Calculations with rev-vdW-DF2, run in CP2K, are made one candidate at a time to find which of 8 crystals that contain yttrium reaches a volume per atom of 24.991 Å³, within 0.500 Å³. Already available for all candidates is the mean atomic mass, shown in the table.

```json
[
  {"candidate": "YNbTe2Se2", "structure": "P-6m2", "mean atomic mass (u)": 99.16},
  {"candidate": "Li3Y", "structure": "Fm-3m", "mean atomic mass (u)": 27.43},
  {"candidate": "YAl2N3", "structure": "Immm", "mean atomic mass (u)": 30.82},
  {"candidate": "YScN2", "structure": "P4/mmm", "mean atomic mass (u)": 40.47},
  {"candidate": "YAl2InN4", "structure": "P-42m", "mean atomic mass (u)": 39.21},
  {"candidate": "YAl2In3N6", "structure": "Cm", "mean atomic mass (u)": 47.61},
  {"candidate": "YSc3Al2N6", "structure": "Cm", "mean atomic mass (u)": 30.15},
  {"candidate": "YRe2SiC", "structure": "Cmcm", "mean atomic mass (u)": 100.28}
]
```

For crystals that contain yttrium, earlier results suggest that the mean atomic mass and the volume per atom tend to rise together. Candidates with a higher mean atomic mass are therefore expected to have a larger volume per atom.

For YAl2InN4, the first candidate, the calculated volume per atom is 13.596 Å³. This is too low, so a crystal with a higher mean atomic mass is tried next: YNbTe2Se2, whose mean atomic mass is 99.16 u. It gives 27.872 Å³. To bring the value down, the search moves to a lower mean atomic mass. With 47.61 u, YAl2In3N6 is chosen, and it gives 14.382 Å³. No match was found. The expected mean atomic mass lies between 47.61 u and 99.16 u, based on the results collected and on the rule that steered the search. None of the candidates not yet tried falls inside this interval. The one that came closest was YNbTe2Se2, with 27.872 Å³.